**Matching a wanted effective hole mass within crystals of three elements**

We search 12 crystals of three elements for an effective hole mass of 1.14 mₑ, within 0.08 mₑ, calculating one candidate after another with PBE+D3(BJ) in CP2K 2026.2.

We already have the band gap for all candidates from earlier calculations. Here they are.

| candidate | band gap (eV) |
|---|---|
| GaInS2 (R3m) | 0.91 |
| AlGa3P4 (R3m) | 1.63 |
| MgGeAs2 (I-42d) | 0.63 |
| CaH2O2 (P-3m1) | 4.25 |
| GaTeCl (Pnnm) | 2.11 |
| Cs3I2Br (C2/m) | 3.80 |
| CaMg2Cl6 (C2/m) | 5.09 |
| ZnSn3O4 (I4mm) | 1.27 |
| SnSiO4 (C2) | 2.46 |
| RbAgI2 (P-3m1) | 2.10 |
| Ga2SeS (P6_3mc) | 1.16 |
| NaLi2F3 (Immm) | 7.54 |

We can use what is known for crystals of three elements. In earlier results, those with a larger band gap mostly had a larger effective hole mass, so that is how we pick.

First up is MgGeAs2, which gives 0.12 mₑ. Below the target, so a larger band gap is next: SnSiO4 with 2.46 eV. Result: 4.28 mₑ. A linear estimate through the last two points suggests a band gap near 1.08 eV. Ga2SeS, with 1.16 eV, is the nearest candidate left, and it gives 0.32 mₑ. Fit a straight line to the last two results and the target falls at a band gap of roughly 1.43 eV. We take ZnSn3O4, with 1.27 eV, and get 1.19 mₑ. That is close enough to 1.14 mₑ. This crystal is the answer, and the search took four runs.